At which biaxial strain in the (110) plane does the density of FePd3 (Cu3Au type) come to 10.175 g/cm³, within 0.020 g/cm³? Calculations with MACE-MPA-0 in MACE are used to answer this. Only the following settings can be computed: 0, +0.8, +1.6 and +2.4 %.

At +1.6 %, the first calculation gives 10.297 g/cm³. The value so far is too high. Since stretching a crystal usually lowers its density, the next setting is +2.4 %, which gives 10.184 g/cm³. This meets the target within the tolerance. The search ends after two runs.